**Searching crystals that contain silicon for a given mean nearest-neighbour distance**

The question here is which of 16 crystals that contain silicon has a mean nearest-neighbour distance of 2.4357 Å, within 0.0300 Å. We calculate the mean nearest-neighbour distance one candidate at a time with PET-OMat-S+D3(BJ) in UPET.

The table below gives the mean atomic mass of each candidate, which we know in advance.

| candidate | mean atomic mass (u) |
|---|---|
| RuSi (P2_13) | 65 |
| SiC (R3m) | 20 |
| SnSiO4 (I4_1/amd) | 35 |
| Ga2CdSiAs4 (I-42m) | 72 |
| Si6Ge3Sn3N16 (P1) | 35 |
| Si2N2O (Cmc2_1) | 20 |
| SiGe3O8 (P2) | 31 |
| SiO2 (C2) | 20 |
| Si3Ge3N8 (R-3m) | 30 |
| SiGeSn2O8 (Pmmm) | 39 |
| Si2GeN4 (spinel) | 26 |
| SiPbC2 (P6_3mc) | 65 |
| CrSi2 (P6_422) | 36 |
| Mg2SiSnN4 (Ama2) | 31 |
| W2MoSi6 (C222) | 70 |
| Si7SnC8 (R3m) | 26 |

We can use a trend from earlier results: among crystals that contain silicon, the mean atomic mass and the mean nearest-neighbour distance mostly rise together. So when the mean nearest-neighbour distance should be larger, we pick a candidate whose mean atomic mass is higher.

We begin with Si6Ge3Sn3N16. The calculation gives 1.7726 Å. With the value below the target, Ga2CdSiAs4 is tried next for its higher mean atomic mass of 72 u. The result is 2.4234 Å. That settles it: this is the crystal we were looking for, found after two runs.